This section describes how I searched 9 crystals of space group C2/m for a mean nearest-neighbour distance of 2.80 Å (within 0.04 Å), computing the mean nearest-neighbour distance for each candidate in turn with PBE in VASP 6.6.1. The following table lists the mean atomic mass of each candidate, which was known before the search.

| candidate | mean atomic mass (u) |
|---|---|
| Sr2RuSnO6 | 49.1 |
| SrHfAu8Sb4 | 166.4 |
| CaGa4 | 63.8 |
| WMo2N3 | 69.6 |
| Li2CO3 | 12.3 |
| MgZn2Cd2S5 | 54.0 |
| NaIn | 68.9 |
| ZnGeO3 | 37.2 |
| HfTaC2 | 95.9 |

I picked the next candidate using a trend seen in earlier results for crystals of space group C2/m, where those with a higher mean atomic mass mostly also have a larger mean nearest-neighbour distance.

The mean nearest-neighbour distance of WMo2N3, the first candidate, is 2.18 Å. To raise the result, I turned to HfTaC2, which has a higher mean atomic mass of 95.9 u. Its result is 2.26 Å. The value is below the target. Moving to a higher mean atomic mass, I calculated SrHfAu8Sb4, whose mean atomic mass is 166.4 u, and found 2.82 Å. This crystal is therefore the one I was looking for.